## Crystals of space group I-4 screened by density

Question: which of the 11 crystals of space group I-4 has a density of 5.570 g/cm³, within 0.100 g/cm³? The density is calculated with PET-MAD-S 1.6 in UPET, one candidate at a time.

Known in advance, the mean atomic mass of every candidate:

```
candidate   mean atomic mass (u)
ZnCu2GeSe4                 72.62
BPO4                       17.63
ZnGeSn2P4                  62.42
TlGe2AsN4                  60.07
CdCu2GeTe4                102.82
GaPO4                      27.45
In2CdTe4                  121.78
NaLiGa2S4                  37.20
AlPO4                      20.33
NaLiB2O4                   14.44
Cu2HgSiSe4                 83.96
```

Earlier results for crystals of space group I-4 show that those with a higher mean atomic mass mostly have a higher density. This guides the choice among the candidates. First candidate: GaPO4, with a density of 3.077 g/cm³. Too low. Next candidate, higher in mean atomic mass: Cu2HgSiSe4 (83.96 u), with 6.146 g/cm³. Linear estimate from the last two results: mean atomic mass about 73.35 u. Closest remaining candidate: ZnCu2GeSe4, at 72.62 u. Result: 5.521 g/cm³. The result matches the target 5.570 g/cm³, so this is the crystal looked for. The search stops after three runs.